The aim here is a mean nearest-neighbour distance of 1.8971 Å for HfTi3O8 (P2), to within 0.0006 Å, by adjusting the strain along [001] under uniaxial stress. Each trial is a calculation with MACE-MPA-0 in MACE. The calculations can only be carried out at a fixed set of settings, namely -2, -1, 0, +1 and +2 %.

A first calculation at -1 % yields 1.8997 Å. The value so far is too high. Since stretching a crystal usually moves its atoms apart, the next setting to try is -2 %, on the side this points to. It gives 1.8967 Å. The value now falls within the accepted range around the target, so the search is complete after two runs. An interpolation between the runs suggests that the value would be exactly 1.8971 Å at about -1.87 %.